## Adjusting thickness of a film with (001) faces to reach a target minimum direct gap in Cu2S (P4_32_12)

At which thickness of a film with (001) faces does the minimum direct gap of Cu2S (P4_32_12) reach 0.923 eV, within 0.020 eV? We answer this with calculations using PBEsol+D3(BJ) in VASP. Before these calculations, the structures had been relaxed with r2SCAN, which is a different method. Runs can be done at 5.2, 7.8, 10.4 and 13 Å, and at no other setting.

We start at 10.4 Å. The result is 0.972 eV. Too high. A single run does not say which way to change the setting, so the next run is at 5.2 Å. It gives 1.617 eV. Since the result moved the wrong way, we change direction and run at 13 Å. The result is 0.915 eV. No further runs are needed, because this value is within the tolerance. In total, the search took three runs.